**Adjustment of the mean nearest-neighbour distance of InSb (zinc blende) by variation of the share of Sb replaced by As**

It is to be determined at which share of Sb replaced by As a mean nearest-neighbour distance of 2.7546 Å ± 0.0100 Å is obtained for InSb (zinc blende). PBE+D3(BJ) calculations are run in CP2K for this. Runs can be performed at the following settings only: 0, 25, 50, 75 and 100 %.

The search is started at 0 %, where 2.8464 Å results. Too high a value was returned by the first run, made at an extreme setting. This left settings on a single side, of which 50 % was taken next. It gave 2.7219 Å. Between 0 % and 50 % the target is crossed, so 25 % is calculated next, with 2.7496 Å as the result. The target of 2.7546 Å is reached within the tolerance. No further settings were tried. Interpolation between the runs places exactly 2.7546 Å at about 23.7 %.